Comparing crystals that contain tin against a target effective electron mass

Which of 14 crystals that contain tin has an effective electron mass of 0.50 mₑ, within 0.06 mₑ? The effective electron mass is calculated for one candidate at a time, with mBJ in VASP. Before these calculations, all structures were relaxed with HSE06. The table lists the band gap of each candidate, taken from earlier calculations.

```
candidate          structure  band gap (eV)
Li8TiSnO8               Amm2           5.36
MgAg2SnSe4             I-42m           0.97
Ba3Ti2SnO9             P-3m1           3.39
SrSnO3                  Imma           3.45
CaSn2O5                 C2/c           3.38
Li8SiSnO8               Amm2           5.35
CaSn2PbO6             P4/mmm           3.14
GeSnS4                   I-4           3.20
SnSeS             I2_12_12_1           2.54
Li8SnPbO8               Amm2           3.49
BaSnO3      cubic perovskite           2.31
SrCaSn2O6             P4/mmm           3.13
Zr2TiSnO8               C222           4.14
Li8GeSnO8               Amm2           5.28
```

Earlier results indicate that, for crystals that contain tin, the effective electron mass is mostly larger where the band gap is larger. The choice of candidates follows this pattern. The first candidate is Zr2TiSnO8, and its effective electron mass comes out as 3.85 mₑ. Too high. A smaller band gap should help, so MgAg2SnSe4 (0.97 eV) comes next and yields 0.21 mₑ. To bring the value up, the search moves to a larger band gap. With 2.31 eV, BaSnO3 is chosen, and it gives 0.23 mₑ. This is too low, so a crystal with a larger band gap is tried next: SnSeS, whose band gap is 2.54 eV. It gives 0.52 mₑ. That matches the target of 0.50 mₑ, so this is the crystal that was sought.